### Finding the pressure that gives NiCu7 (Cmmm) the right change in volume per atom

This search looks for the pressure that brings the change in volume per atom of NiCu7 (Cmmm) to -2.46 %, to within 0.30 %, using PBE in VASP. Runs are available at 4, 8, 12 and 16 GPa and at no other settings.

To begin with, a run at 12 GPa gives -6.66 %. This result is below the target, and one run alone cannot show which way the setting should move, so the next run is made at 4 GPa, giving -2.53 %. This is within the tolerance of the target value, so no further runs are needed.